### Finding a wanted band gap within crystals that contain oxygen

The aim was to find which of 15 crystals that contain oxygen had a band gap of 1.97 eV, within 0.20 eV. The band gap was calculated for one candidate at a time with LDA in the unnamed code. Known values of the mean atomic mass for the candidates were as follows.

| candidate | mean atomic mass (u) |
|---|---|
| SrHfO3 (Imma) | 62.82 |
| BeSO4 (I-4) | 17.51 |
| CO2 (Cmce) | 14.67 |
| SnO2 (rutile) | 50.24 |
| LiTaO3 (Pnma) | 47.18 |
| Tl2O (R-3m) | 141.59 |
| NaOH (Pbcm) | 13.33 |
| Li2O (antifluorite) | 9.96 |
| BaO2 (I4/mmm) | 56.44 |
| HfO2 (fluorite) | 70.16 |
| Na2O (antifluorite) | 20.66 |
| ZnSnO3 (R-3) | 46.42 |
| MgO (P6_3/mmc) | 20.15 |
| SnO2 (I-42d) | 50.24 |
| SiO2 (I-42d) | 20.03 |

For crystals that contain oxygen, earlier results indicated that the band gap was mostly smaller when the mean atomic mass was higher. Candidates were picked on that basis.

For MgO, the first candidate, the result was 3.49 eV. The result lay above the target. The next candidate, ZnSnO3, had a higher mean atomic mass (46.42 u) and gave 1.61 eV. Too low. A lower mean atomic mass was sought, and Na2O, at 20.66 u, gave 1.89 eV. With this result inside the tolerance, the crystal was identified and no further candidates were examined. The search used three runs.